Identifying a crystal with a prescribed maximum zone-centre phonon frequency without LO shift among crystals of space group P-4m2

We searched among 13 crystals of space group P-4m2 for one with a maximum zone-centre phonon frequency without LO shift of 503.0 cm⁻¹, within 20.0 cm⁻¹, calculating the maximum zone-centre phonon frequency without LO shift with PBEsol in VASP 6.6.1 for one candidate at a time.

For each candidate, the volume per atom obtained in earlier calculations is given in the table below.

```
candidate   volume per atom (Å³)
ZnCd2HgS4                 23.480
Al4Sb3P                   26.861
In4Sb3P                   32.137
GeSn2Pb                   33.098
AlBSb2                    23.336
Al3CuAs2S2                20.398
B2AsP                     12.551
ScAlP2                    22.906
NbVO4                      9.807
Al2Ga2Sb3P                26.670
Li2TaSe2                  19.823
Al4AsP3                   21.056
Ga4Sb3P                   26.239
```

For crystals of space group P-4m2, a larger volume per atom has mostly been found alongside a lower maximum zone-centre phonon frequency without LO shift in earlier results, which informed the order in which candidates were examined. The initial calculation, for ZnCd2HgS4, gives 298.3 cm⁻¹. The value falls short of the target, and we therefore selected B2AsP, whose volume per atom of 12.551 Å³ is smaller. Its calculation gives 756.1 cm⁻¹. A straight line through the last two results puts the target at a volume per atom of about 18.593 Å³. Of the candidates left, Li2TaSe2 comes nearest, with 19.823 Å³. It gives 503.9 cm⁻¹. Its value matches the target of 503.0 cm⁻¹ within the tolerance, so this is the crystal that was sought.